**Finding a crystal with a given density of states near the Fermi level among films that contain zirconium**

We look for a crystal among 17 films that contain zirconium whose density of states near the Fermi level is 1.008 states/eV per atom, to within 0.030 states/eV per atom. Candidates are calculated one by one with r2SCAN in the unnamed plane-wave code.

The mean nearest-neighbour distance of each candidate is known from earlier calculations and is listed below.

```
candidate          crystal structure                     film  mean nearest-neighbour distance (Å)
Zr2Hf13Si10(101)                   –   8 Å, Zr at the surface                               2.5998
Th3ZrSi2Ge2(010)                   –  12 Å, Zr at the surface                               2.8008
ZrHfSi2(100)                       –  11 Å, Zr at the surface                               2.6090
Zr2Ag(001)                         –  12 Å, Zr at the surface                               3.0013
ZrAg(001)                     P4/nmm                   13.1 Å                               2.8911
ZrTiCu(001)                        –  11 Å, Ti at the surface                               2.7003
Zr2WSi2(100)                  P4/mbm                   10.0 Å                               2.5779
ZrO(10-10)                     P-62m                   12.1 Å                               2.1831
Zr3TaW2C6(11-20)                   –   9 Å, Ta at the surface                               2.1507
ZrFe6Ge4(0001)                  R-3m                   13.1 Å                               2.5447
ZrNi2Si2(100)                 I4/mmm                    7.5 Å                               2.3388
Zr2S(11-20)                CdI2 type                   14.1 Å                               2.5567
Zr2Cu(001)                    I4/mmm                   22.1 Å                               2.8369
ZrTiVN3(11-20)                  P3m1                    6.1 Å                               1.9865
Zr2Ni(101)                    I4/mcm                   10.0 Å                               2.6225
ZrCoBC(100)                   P4/nmm                    5.0 Å                               1.8095
Zr3FeCo2B3C3(100)                  –  10 Å, Fe at the surface                               1.8144
```

For films that contain zirconium, earlier results suggest that a larger mean nearest-neighbour distance usually comes with a higher density of states near the Fermi level, and the search follows this.

1. For the first candidate, Zr2WSi2(100), the density of states near the Fermi level comes out as 0.761 states/eV per atom.
2. The value lies below the target. The next candidate, ZrAg(001), has a larger mean nearest-neighbour distance of 2.8911 Å and yields 1.004 states/eV per atom.

ZrAg(001) meets the target with 1.004 states/eV per atom. The search took two runs.